For Sr2Cl2O (Cmmm), the lattice parameter a depends on the pressure. Runs with PET-OMAD-S in UPET 0.3.1 find the pressure that gives 4.89 Å, within 0.01 Å. Only the settings 0, 1.5, 3 and 6 GPa can be computed.

At 6 GPa, the first run gives 4.82 Å. Result so far: too low. From physics, pressure usually shortens the lattice parameters. The search therefore continues with 1.5 GPa, which gives 4.94 Å. Drawing a straight line through the last two results points to about 3.4 GPa. The next run is at 3 GPa, the nearest possible. It gives 4.89 Å. This is within the tolerance. The search ends.